The task is to find, among 14 crystals that contain strontium, a crystal whose Young's modulus is 89 GPa within 6 GPa. Each candidate is calculated in turn with PBE, using CP2K. Previous calculations supply the mean nearest-neighbour distance for all candidates. They are collected in the following table.

```
candidate          structure  mean nearest-neighbour distance (Å)
Sr4Te3Se               Pm-3m                                 3.31
SrCuSb          half-Heusler                                 2.96
Sr2AsH                P4/mmm                                 2.74
Sr2TiPbO6             P4/mmm                                 2.17
BaSrZn2Ge2             P-6m2                                 2.86
SrO                rock salt                                 2.60
SrScGeH                P-6m2                                 2.49
Sr4Sb2O               I4/mmm                                 2.88
SrSi2               I4_1/amd                                 2.62
Sr2ZrTiO6              Fm-3m                                 2.17
SrHf7                   Pmm2                                 3.12
SrS                rock salt                                 3.04
SrHfSe3     cubic perovskite                                 2.83
SrHfC4                  C2/m                                 1.70
```

Earlier results for crystals that contain strontium show that those with a larger mean nearest-neighbour distance mostly have a lower Young's modulus. This guides the choice of the next candidate. The calculation for BaSrZn2Ge2, the first candidate, gives 70 GPa. This is too low, so the next candidate has a smaller mean nearest-neighbour distance: Sr2AsH, at 2.74 Å. It gives 61 GPa. For Sr2AsH, the result lies further from the target than before. This shows that the mean nearest-neighbour distance does not determine everything. Since the value is below the target, the next choice is SrO, whose mean nearest-neighbour distance is smaller at 2.60 Å. The result is 138 GPa. Linear estimate for the mean nearest-neighbour distance: about 2.69 Å. The nearest remaining candidate, SrSi2 at 2.62 Å, gives 92 GPa. Its value matches the target of 89 GPa within the tolerance, so this is the crystal we were looking for.